### Target volume per atom of ZnSnP2 (chalcopyrite) and the corresponding pressure

Calculations with r2SCAN in the unnamed plane-wave code were used to find the pressure at which ZnSnP2 (chalcopyrite) attains a volume per atom of 22.95 Å³, within 0.10 Å³. Only the values -2, -1, 0, 1.8, 9 and 45 GPa can be sampled in the calculations.

The calculation at 45 GPa, the first of the series, gave 16.60 Å³. The result up to this point was too low. This, together with the fact that pressure lowers the volume per atom, led to 1.8 GPa being calculated next, and 22.09 Å³ was obtained. By a linear estimate, the target is reached at about −5.0 GPa. The run at the nearest setting, −2 GPa, yielded 23.28 Å³. According to a straight line through the two latest results, the target lies at about −0.9 GPa. At −1 GPa, the nearest possible setting, 22.93 Å³ was obtained. The value agrees with the target of 22.95 Å³ within the tolerance, and the search was therefore stopped after four runs.

A complete list of the runs, arranged in order of execution, is given in the following table.

| pressure (GPa) | volume per atom (Å³) |
|---|---|
| 45 | 16.60 |
| 1.8 | 22.09 |
| −2 | 23.28 |
| −1 | 22.93 |